Screening crystals of space group Ima2 for a given formation energy

Which of 12 crystals of space group Ima2 has a formation energy of -2.96 eV/atom, within 0.03 eV/atom? The formation energy is calculated with PBE+U in VASP, one candidate at a time. The mean atomic mass of each candidate is already known. The table lists it.

```
candidate,mean atomic mass (u)
Eu2GaInO5,63.16
Li2ZnCrF7,24.02
Nb2MnCdO7,42.29
Sr2ScVO5,39.01
Li2MnRhF7,27.70
MgFeAg2F7,38.99
KVWO6,41.10
MnNiPb2O5,67.56
NbVCd2O7,43.70
Sr2ScNiO5,39.88
Ba2CrCoO5,51.73
Li2CdFeF7,28.65
```

Earlier results for crystals of space group Ima2 show that those with a higher mean atomic mass mostly have a higher formation energy. This guides the choice of candidate. First comes Li2MnRhF7. Its result is -2.63 eV/atom. The result is too high. We turn to a lower mean atomic mass and choose Li2ZnCrF7 (24.02 u). It yields -2.96 eV/atom. This meets the target of -2.96 eV/atom, so the search ends here.